The runs below seek the pressure at which GaSb (zinc blende) has a bulk modulus of 62 GPa, within 1 GPa. All of them were carried out with PBEsol in Quantum ESPRESSO. The settings available for runs are 0, 1, 2, 3 and 4 GPa, and each run uses exactly one of them.

The search begins at 1 GPa, where the result is 56 GPa. The value is below the target. Since one run alone does not tell in which direction to go, a second one follows at 3 GPa, giving 66 GPa. Drawing a straight line through the two most recent results puts the target at about 2.2 GPa. The closest setting that can be used is 2 GPa, which gives 62 GPa. The result falls within the tolerance around the target 62 GPa, which ended the search after three runs.